**Selecting by density of states near the Fermi level from a set of crystals that contain titanium**

Problem: among 14 crystals that contain titanium, find one with a density of states near the Fermi level within 0.04 states/eV per atom of 1.07 states/eV per atom. Method: LDA (VWN), in FLEUR, calculating one candidate after another. The crystal structures used here had been relaxed beforehand with PBE.

The mean atomic mass is already known for every candidate, as listed below.

```
candidate   structure  mean atomic mass (u)
TiNbCoRu         P4mm                    75
ZrTi4N5          I4/m                    35
Ti2NiCu3W2       I4mm                    89
TiNbSiC        P4/mmm                    45
TiN         rock salt                    31
TiAl          WC type                    37
HfTiSi4          F222                    56
TiAl5            C2/m                    30
TiAlCoMo        F-43m                    57
Ti4NbN5          C2/m                    35
Ti2CoCu3W2       I4mm                    89
TiNbCN            R3m                    42
Zr2TiVSi4        Pmm2                    49
TiCu2Ag         F-43m                    71
```

Earlier calculations on crystals that contain titanium show that the density of states near the Fermi level mostly increases with the mean atomic mass. This rule, which we apply only to crystals that contain titanium, guides the choice.

Our first choice is Zr2TiVSi4, which gives 0.59 states/eV per atom.

This is too low, so we turn to a crystal with a higher mean atomic mass: TiNbCoRu, with 75 u. It gives 1.09 states/eV per atom.

This is the crystal we were looking for, so the search ends after two runs.